For Mg2PN3 (Cmc2_1) I wanted the strain along [001] under uniaxial stress at which the volume per atom reaches 10.77 Å³, within 0.01 Å³. I searched for it with PBEsol calculations in VASP. Runs can be done at -0.75, 0, +0.75 and +1.5 % and at no other setting.

At 0 %, the first run gave 10.81 Å³. At this point the result was too high. It is known that stretching a crystal usually gives it more volume, and that told me which side to search on. The next setting was −0.75 %, with a result of 10.77 Å³. Since this lies within the tolerance, no further runs were needed. The search took two runs in total.